**Which biaxial strain in the (0001) plane brings ZrHf (WC type) to the wanted mean nearest-neighbour distance**

At which biaxial strain in the (0001) plane does ZrHf (WC type) reach a mean nearest-neighbour distance of 3.0764 Å, within 0.0050 Å? I worked this out with PBEsol calculations in SIESTA 5.4.2. Keep in mind that the calculations can only be done at -4.5, -3, -1.5 and 0 %.

The run at -4.5 % came first, with 3.0267 Å. With the current value too low, and given that stretching a crystal usually moves its atoms apart, the sensible next step was -1.5 %. It produced 3.1218 Å. The last two runs, joined by a straight line, point to roughly -2.9 %. I used -3 %, the closest available, and it gave 3.0742 Å. With 3.0742 Å at -3 %, the target of 3.0764 Å is reached, in three runs altogether.